Determination of the strain along [1-100] under uniaxial stress at which Si5Ge2SnC4 (P3m1) attains a target density

It was to be determined at which strain along [1-100] under uniaxial stress the density of Si5Ge2SnC4 (P3m1) comes to 4.342 g/cm³ within 0.006 g/cm³. Calculations were performed with VASP at the PBE level. The accessible settings are restricted to -2.4, -1.2, 0, +1.2 and +2.4 %, and no runs are possible at any other value.

A first calculation was made at 0 %, yielding 4.286 g/cm³. So far the result is too low. It is known that stretching a crystal usually lowers its density. Accordingly, −2.4 % is chosen as the next setting, and 4.342 g/cm³ is obtained. This lies within the tolerance, and the search is ended.